Using VASP with PBEsol, we search for the pressure at which In5Cl9 (R-3c) has a lattice parameter a of 11.8318 Å, to within 0.0300 Å. Runs can be done at 0, 1.5, 3 and 6 GPa, but not at any setting in between or beyond.

Our starting point is 6 GPa, which gives 11.6242 Å.

Physics helps here: pressure usually shortens the lattice parameters. As the current value is too low, we move to 3 GPa. The result is 11.8408 Å.

This lies within the tolerance, and we stop here after two runs.

For exactly 11.8318 Å, interpolation between the runs gives a setting of about 3.12 GPa.